The question here concerns Cu3Sn (Pmmn): for what share of Cu replaced by Ag is its distance to the site's neighbours equal to 2.774 Å, within 0.004 Å? I address it with PBEsol, as implemented in VASP. Calculations are available only at the following settings: 0, 4.17, 8.33 and 16.67 %.

I started the search at 16.67 %, where the value comes out as 2.807 Å. I began at one end of the range of settings, and the result there was too high. All remaining candidates lie on the opposite side, so the second run uses 8.33 %. It gives 2.773 Å. I thus arrive at 8.33 %, where the value of 2.773 Å satisfies the target of 2.774 Å.